We're searching for the strain along [0001] under uniaxial stress that gives ZnBeTeSe (R3m) a minimum direct gap of 2.229 eV, plus or minus 0.006 eV, by running GLLB-SC in GPAW 26.7.0 at several settings. Before these calculations, the crystal structures had already been relaxed with PBEsol. We can only run the calculation at a fixed set of settings, namely 0, +1, +2 and +3 %.

Starting at 0 %, the result is 2.359 eV.
So the opening run was at the edge of the range, and it gave too high a value. There is no room to go further out, which means every remaining candidate is on one side. We take +1 % next and get 2.334 eV.
We're closer but still short of the target, so we go on to +2 %. That gives 2.291 eV.
Using a straight line through the two latest runs, we'd expect the target at about +3.4 %. We run the nearest setting, +3 %, and get 2.233 eV.
So the result falls within the tolerance, and the search is finished after four runs.